### Finding the biaxial strain in the (001) plane at which AlGa2As3 (Imm2) reaches the wanted minimum direct gap

The task is to find the biaxial strain in the (001) plane at which AlGa2As3 (Imm2) has a minimum direct gap of 1.587 eV, within 0.020 eV. I use HSE06@PBE calculations in GPAW for it. These values use structures that I first relax with r2SCAN. Keep in mind that the setup allows -1.5, -0.75, 0, +0.75 and +1.5 % and nothing else.

The first result, at +1.5 %, is 1.449 eV. A value below the target came from the very first run, which used an extreme setting. Only the settings on the opposite side are left, and 0 % is tried next, giving 1.697 eV. The linear estimate from the last two runs puts the target at about +0.67 %. At +0.75 %, the closest setting I can use, the value is 1.573 eV. That is within the tolerance, and the search stops here.